For Ti2TaVSi4 (Pmm2), the aim is a lattice parameter a of 3.423 Å, within 0.004 Å. The pressure is varied, and each setting is calculated with optB88-vdW in CP2K. No settings other than 0, 4, 8, 12 and 16 GPa can be run.

The search begins at 0 GPa, which yields 3.507 Å. The value so far is too high. It is known that pressure usually shortens the lattice parameters. The next run therefore uses 4 GPa, which gives 3.496 Å. The last change brought the value closer without reaching the target. A further step to 8 GPa gives 3.470 Å. The last two runs define a straight line that meets the target at roughly 15.2 GPa. The setting 16 GPa lies closest to this. It gives 3.426 Å. This meets the target of 3.423 Å within the tolerance. Four runs were needed in total.